At what biaxial strain in the (100) plane does Si14GePb (P-42m) attain a density of 3.35 g/cm³, to within 0.01 g/cm³? Calculations with PBEsol in VASP 6.6.1 are used to answer this. Calculations are available only at the following settings: -2, -1, 0, +1 and +2 %.

The initial setting is +1 %. This gives 3.27 g/cm³. The result up to this point is too low. Given that stretching a crystal usually lowers its density, the setting 0 % is examined next. It gives 3.31 g/cm³.

The last two results, joined by a straight line, point to about −1.0 %. Calculation at the nearest available setting, −1 %, returns 3.35 g/cm³. The target of 3.35 g/cm³ is thereby met within the tolerance, and the search stops here.